Band gap among crystals of three elements

Target: a band gap of 1.83 eV, within 0.10 eV. Candidates: 11 crystals of three elements. Method: HSE06@PBE in GPAW 26.7.0, one calculation at a time. The crystal structures were relaxed beforehand with a different method, PBE. The table gives the mean atomic mass, known for all candidates.

```
candidate         mean atomic mass (u)
Ge2TeSe (R-3m)                    88.0
SiSn3O8 (P2/m)                    42.7
Al2In3P5 (Imm2)                   55.3
Li5TaSe5 (C2/m)                   55.5
BiSbTe3 (Pmc2_1)                 142.7
Rb2SnI6 (Fm-3m)                  116.8
Ba3Se2S (P-6m2)                  100.3
HgPbS2 (P3m1)                    118.0
NaSrP (P-62m)                     47.2
Ba2MgF6 (P-3m1)                   45.9
HfGeO4 (P2_1/c)                   52.5
```

Earlier results for crystals of three elements show a trend. Those with a higher mean atomic mass mostly have a smaller band gap. This guides the choice.

Start with Ge2TeSe. Result: 0.61 eV.

Since the result is too low, the next candidate has a lower mean atomic mass. This is Li5TaSe5, with 55.5 u. Its result: 1.30 eV.

The value falls short. The choice moves to a lower mean atomic mass: Ba2MgF6, at 45.9 u. It gives 7.16 eV.

Linear estimate from the last two results: a mean atomic mass of about 54.6 u. The nearest remaining candidate is Al2In3P5 (55.3 u). Result: 1.89 eV.

The result is within the tolerance. The search ends with this crystal.